Here the mean nearest-neighbour distance of Mo (bcc) should come out at 2.679 Å, within 0.002 Å. The unknown is the pressure. We search for it with PBEsol runs in the unnamed code. Only a fixed set of settings is allowed: 0, 5, 10 and 15 GPa.

We start at 0 GPa. The result is 2.710 Å. The result so far is too high. Physics gives a guide here: pressure usually brings the atoms closer together. Following it, we choose 5 GPa and obtain 2.695 Å. A straight line through the last two runs reaches the target at about 10.3 GPa. The nearest setting available is 10 GPa. It gives 2.680 Å. This is within the tolerance, so the search ends.